The question was which of these 9 crystals that contain selenium reaches a minimum direct gap of 0.24 eV, give or take 0.03 eV. I worked through them one by one with PBEsol+D3(BJ) in VASP. I should mention that the geometries were relaxed beforehand with r2SCAN+D3(BJ).

I already had the mean atomic mass for all of them:

| candidate | structure | mean atomic mass (u) |
|---|---|---|
| In2Se3 | Cmc2_1 | 93.3 |
| Al2Ga6TeSe7 | P3m1 | 72.0 |
| H16Se2C11 | P-1 | 10.6 |
| Sn2SeS3 | C2/m | 68.8 |
| GaInSe2 | P3m1 | 85.6 |
| Al3Ga5Se8 | P3m1 | 66.3 |
| Al2Ga6Te3Se3S2 | Pm | 72.3 |
| In2TeSe | Pmn2_1 | 109.1 |
| Cu2Bi2SeSO2 | P4mm | 86.0 |

For crystals that contain selenium, previous results suggest that a higher mean atomic mass tends to mean a smaller minimum direct gap, and I picked candidates accordingly.

I started with Al2Ga6Te3Se3S2, whose minimum direct gap came out at 0.83 eV. Too high. Next I took In2TeSe, whose mean atomic mass is higher (109.1 u), and got 0.23 eV. So this is the crystal I was looking for, and I stopped after two runs.